At which share of Ga replaced by In does the band gap of GaAlN2 (Cm) reach 2.7 eV, within 0.1 eV? We answer this with r2SCAN calculations in the unnamed code. All calculations start from structures that had already been relaxed with PBE. The calculations are limited to a fixed set of settings, namely 0, 33.3, 66.7 and 100 %.

Our first run is at 0 % and gives 3.4 eV. With the first run already at an end of the range and its value too high, there was just one direction left to go. Moving that way to 66.7 % gave 2.3 eV. A linear estimate through the two most recent results points to about 42 %. At 33.3 %, the nearest setting available, we get 2.7 eV. That is within the tolerance, so the search stops here.

The table below lists all of these runs in the order in which they were made.

| share replaced (%) | band gap (eV) |
|---|---|
| 0 | 3.4 |
| 66.7 | 2.3 |
| 33.3 | 2.7 |